It was to be determined which of 13 crystals that contain lanthanum has a minimum direct gap of 0.731 eV within 0.100 eV. Candidates were calculated one after the other using VASP 6.6.1 at the PBEsol level.

The formation energy of each candidate is known from earlier calculations and is listed below.

| candidate | formation energy (eV/atom) |
|---|---|
| LaLu5Al2O12 (Cm) | −3.471 |
| La2ScBiO6 (R3) | −2.958 |
| La3YO6 (P3m1) | −3.533 |
| LaNbO4 (C2/c) | −3.264 |
| La2AlBiO6 (Fm-3m) | −2.547 |
| NaLaS2 (R-3m) | −1.860 |
| LiLa4GaO8 (C2/m) | −3.090 |
| La2TiZnO6 (R-3) | −3.088 |
| Na3CaLaSe4 (P-43m) | −1.274 |
| LaYSc2O6 (R3) | −3.489 |
| LaScO3 (Pnma) | −3.645 |
| LaAlSe3 (P6_3/mmc) | −1.272 |
| LaTaSn2O6 (Fm-3m) | −2.127 |

For crystals that contain lanthanum, it was found earlier that the minimum direct gap is mostly smaller where the formation energy is higher. This trend is used in selecting candidates.

The search was started with LaScO3. Its minimum direct gap was found to be 3.935 eV. A result above the target was obtained, so Na3CaLaSe4 was selected, having a higher formation energy of −1.274 eV/atom. The calculation gave 2.551 eV. Since the last result was too high, a candidate with a higher formation energy was taken. For LaAlSe3 (−1.272 eV/atom), 0.683 eV was obtained. For LaAlSe3, 0.683 eV was obtained, which lies within the tolerance. The search was thus completed after three runs.